Which of 12 crystals that contain lead has an elastic constant C12 of 88 GPa, within 4 GPa? We calculate the elastic constant C12 for one candidate at a time. Each run uses SevenNet-0 in SevenNet. We start from known values. The table shows the mean nearest-neighbour distance of each candidate, taken from earlier calculations.

| candidate | structure | mean nearest-neighbour distance (Å) |
|---|---|---|
| MgPbSeS | P-6m2 | 2.8399 |
| La2ZrPbO6 | R-3 | 2.2250 |
| TiNbPb2O6 | P4/mmm | 2.1624 |
| Pb2ClF3 | R3m | 2.5598 |
| SrGe2PbO6 | P4/mmm | 2.0963 |
| Cu5Pb2O6 | P-31m | 1.9757 |
| SrTi2PbO6 | I4mm | 2.0275 |
| Cd3PbSe4 | R3m | 2.7184 |
| ZnPb2Te3 | P-3m1 | 3.1034 |
| TiTaPb2O6 | P4/mmm | 2.1529 |
| SrPb2F6 | P-3m1 | 2.5554 |
| CaV2PbO6 | P4/mmm | 2.0885 |

We know something about crystals that contain lead from earlier results. When their mean nearest-neighbour distance rises, their elastic constant C12 mostly falls. So a candidate with a larger mean nearest-neighbour distance likely has a lower elastic constant C12.

We begin with Pb2ClF3, which gives 28 GPa. Too low. We move to a smaller mean nearest-neighbour distance and choose Cu5Pb2O6 (1.9757 Å). The result is 93 GPa. By a straight line through the last two results, we need a mean nearest-neighbour distance of about 2.0206 Å. SrTi2PbO6 has 2.0275 Å, the nearest value left. Its result is 70 GPa. The search ends here without a match. Based on the results so far and the rule that guided the search, the wanted crystal should have a mean nearest-neighbour distance between 1.9757 Å and 2.0275 Å. None of the untried candidates has a mean nearest-neighbour distance in that range. The closest result was that of Cu5Pb2O6, with 93 GPa. The search took three runs in total.